### A target band gap among crystals that contain hafnium

Calculations with LDA in GPAW are used, one candidate at a time, to find which of 12 crystals that contain hafnium has a band gap of 2.31 eV to within 0.10 eV. Structural relaxation had already been done with PBEsol, and the calculations use those structures. Listed below is the mean atomic mass of each candidate, which is already known.

```
candidate    structure  mean atomic mass (u)
HfTaC2          P4/mmm                    96
HfSnSe4             Pc                   102
Ba2HfTiO6        Fm-3m                    60
HfW2O6              C2                    71
HfGe3O8           P2/m                    44
NaScHf2O6         Pmm2                    52
Mg2HfGeO6           Cm                    40
HfSnPb2O6         I4mm                    81
HfSiSn2O8         Immm                    48
HfSn2O6         I4/mmm                    57
Zr2HfTiO8         Cmm2                    45
Hf3Co3Si2Ge        P-6                    93
```

Among crystals that contain hafnium, a higher mean atomic mass has mostly gone with a smaller band gap in earlier results, and the choice of candidates follows this.

Starting with NaScHf2O6, the calculation gives 2.90 eV. With the value too high, Ba2HfTiO6 follows, having a higher mean atomic mass of 60 u. It gives 2.37 eV. Here the tolerance is met, and this crystal is the one that was looked for.